Out of 11 crystals of space group P4/mmm we seek one whose maximum zone-centre phonon frequency without LO shift is 726.0 cm⁻¹ to within 20.0 cm⁻¹, computing the maximum zone-centre phonon frequency without LO shift for one candidate at a time with PBEsol in the unnamed plane-wave code. The table gives the known mean atomic mass of all candidates.

| candidate | mean atomic mass (u) |
|---|---|
| SrTa2SnO6 | 66 |
| TaCrC2 | 64 |
| LuAl2BiO6 | 53 |
| SrIn2Ag | 106 |
| ScFeBi2O6 | 61 |
| Y3Zn2Ag | 84 |
| Ti4Al5Ag | 43 |
| In4CuAu | 120 |
| TiAlAg2 | 73 |
| HfTaCN | 96 |
| KSrTi2O6 | 32 |

Among crystals of space group P4/mmm, a higher mean atomic mass has mostly gone together with a lower maximum zone-centre phonon frequency without LO shift in earlier results. The search uses this as a guide.

We start with TaCrC2. Its maximum zone-centre phonon frequency without LO shift comes out as 674.4 cm⁻¹. Since the value is too low, the next crystal should have a lower mean atomic mass. The choice is ScFeBi2O6, at 61 u, and it yields 717.1 cm⁻¹. The result matches the target of 726.0 cm⁻¹ within the tolerance, and this crystal is the one sought. The search ends after two runs.